**A search of crystals that contain arsenic for a target maximum zone-centre phonon frequency without LO shift**

Here we search 8 crystals that contain arsenic for one with a maximum zone-centre phonon frequency without LO shift of 1111.2 cm⁻¹, accepting a deviation of 20.0 cm⁻¹. The calculations, made one candidate at a time, use MACE-MPA-0 in MACE.

Earlier calculations have already given the mean nearest-neighbour distance of every candidate. These values are collected in the following table.

```
candidate    structure  mean nearest-neighbour distance (Å)
CoPtAsP           Pmm2                                 2.39
Ba3CaAs2O       P4/mmm                                 2.77
RbSn2As3O12        R-3                                 1.82
Ga4BSb2As3         R3m                                 2.44
Al2B2AsN3         Amm2                                 1.65
Al3Ga2AsP4         R3m                                 2.39
GaSbAsN           Pmm2                                 2.22
HfTa3As2C2        P3m1                                 2.38
```

To choose among the candidates, we can draw on earlier results for crystals that contain arsenic. In these, crystals with a larger mean nearest-neighbour distance mostly have a lower maximum zone-centre phonon frequency without LO shift.

We begin with Al3Ga2AsP4. Its maximum zone-centre phonon frequency without LO shift comes out as 439.4 cm⁻¹. Since the value is too low, the next candidate should have a smaller mean nearest-neighbour distance. We take Al2B2AsN3 (1.65 Å) and find 1105.9 cm⁻¹. This is the crystal we were looking for, and the search ends here after two runs.